# Matching a wanted minimum direct gap within crystals of space group I-4m2

This search looks among 16 crystals of space group I-4m2 for one whose minimum direct gap is 0.86 eV within 0.10 eV, calculating candidates one by one with LDA in VASP. The mean nearest-neighbour distance of each candidate is known from earlier calculations and is listed in the following table.

| candidate | mean nearest-neighbour distance (Å) |
|---|---|
| AlIn2Sb3 | 2.729 |
| YTaSi2O8 | 1.712 |
| ScTaSi2O8 | 1.694 |
| TaNbB2O8 | 1.555 |
| BaTiV2O8 | 1.813 |
| MgZn4O5 | 1.950 |
| Hf2TiSiO8 | 1.769 |
| Zn4CdTe5 | 2.622 |
| SiGeO4 | 1.788 |
| Al2InSb3 | 2.681 |
| TaNbGa2O8 | 1.832 |
| Ga2InP3 | 2.376 |
| TaNbAl2O8 | 1.770 |
| Zn4CdSe5 | 2.438 |
| LuScTa2O8 | 1.889 |
| TaNbIn2O8 | 1.993 |

The choice of candidates was guided by earlier results for crystals of space group I-4m2, in which a larger mean nearest-neighbour distance mostly came with a smaller minimum direct gap. The first candidate is BaTiV2O8, whose minimum direct gap comes out as 1.48 eV. With the result too high, the search moves to TaNbIn2O8, whose mean nearest-neighbour distance of 1.993 Å is larger, and obtains 2.67 eV. The result for TaNbIn2O8 moved away from the target, against the rule of thumb, so the mean nearest-neighbour distance is not all that counts. The search continues. Since the result lies above the target, we turn to a crystal with a larger mean nearest-neighbour distance, namely Zn4CdSe5 (2.438 Å), which yields 0.99 eV. To bring the result down, we choose a crystal with a larger mean nearest-neighbour distance, Zn4CdTe5 at 2.622 Å, which gives 1.08 eV. Against the rule of thumb, the step to Zn4CdTe5 moved the result away from the target. The mean nearest-neighbour distance is therefore not all that matters, and we carry on. Since the result lies above the target, we turn to a crystal with a larger mean nearest-neighbour distance, namely Al2InSb3 (2.681 Å), which yields 0.84 eV. Its value matches the target of 0.86 eV within the tolerance, so this crystal is the one the search was looking for.